## Target volume per atom for InAs (zinc blende) and the biaxial strain in the (111) plane that yields it

Target: a volume per atom of 28.553 Å³ for InAs (zinc blende), within 0.070 Å³. The biaxial strain in the (111) plane is varied. Runs use PBEsol in GPAW 26.7.0. Runs are available only at -1.2, 0, +1.2 and +2.4 %.

The first run is at 0 %. It gives 28.069 Å³. The value is too low, and stretching a crystal usually gives it more volume. So +2.4 % comes next. It gives 28.998 Å³. A straight line through the two latest runs meets the target at about +1.3 %. At +1.2 %, the nearest setting, the run gives 28.523 Å³. This meets the target of 28.553 Å³. No further runs.

All runs are listed below in the order in which they were made.

\begin{tabular}{lr}
\hline
strain (\%) & volume per atom (Å³) \\
\hline
0 & 28.069 \\
2.4 & 28.998 \\
1.2 & 28.523 \\
\hline
\end{tabular}